## Tuning the minimum direct gap of CeO2 (fluorite) by pressure

Which pressure gives CeO2 (fluorite) a minimum direct gap of 3.869 eV, within 0.006 eV? Runs with HSE06 in VASP settle it. The calculations use structures relaxed previously with PBEsol. Only 0, 2, 4 and 6 GPa are available as settings for the runs.

The first run, at 0 GPa, gives 3.743 eV. Since the first run, at an extreme setting, came out too low, the search can only move in one direction. 2 GPa is next and yields 3.788 eV. A straight line through the last two results points to roughly 5.6 GPa. We take 6 GPa, the nearest setting available, and get 3.872 eV. That meets the target 3.869 eV within the tolerance. Search complete after three runs.

Below are the runs described above, in order of execution.

```
pressure (GPa)  minimum direct gap (eV)
0                                 3.743
2                                 3.788
6                                 3.872
```